The search looked for a maximum gap near the Fermi level of 0.325 eV, within 0.020 eV, among 8 silver-doped crystals that contain tellurium. Each candidate was calculated in turn in VASP 6.6.1 at the PBE level.

The following table lists the change in volume per atom of every candidate, as obtained in earlier calculations.

\begin{tabular}{lrrr}
\hline
candidate & crystal structure & defect & change in volume (\%) \\
\hline
Mg2Zn2HgTe5 & R3m & Ag-doped, cell of 30 atoms & -0.58 \\
Pb5Te4Se & Fmmm & Ag-doped, cell of 30 atoms & -0.54 \\
K2MnTe2 & Ibam & Ag-doped, cell of 30 atoms & -0.33 \\
HgTe & P3\_221 & Ag-doped, cell of 24 atoms & -3.93 \\
Al2CdTe4 & I4\_1/amd & Ag-doped, cell of 28 atoms & -1.05 \\
ZnTe & zinc blende & Ag-doped, cell of 32 atoms & 0.36 \\
ZnCdTe2 & R3m & Ag-doped, cell of 28 atoms & 0.30 \\
Mg3ZnTe4 & P-43m & Ag-doped, cell of 32 atoms & -0.39 \\
\hline
\end{tabular}

For silver-doped crystals that contain tellurium, earlier results indicated that the maximum gap near the Fermi level was mostly larger where the change in volume per atom was larger. This rule guided the search.

1. The search began with Ag-doped Al2CdTe4, which gave 0.562 eV.
2. A candidate with a smaller change in volume per atom was needed because the result was too high. Ag-doped HgTe, with −3.93 %, gave 0.325 eV.

The search ended here, since this was the crystal that had been sought.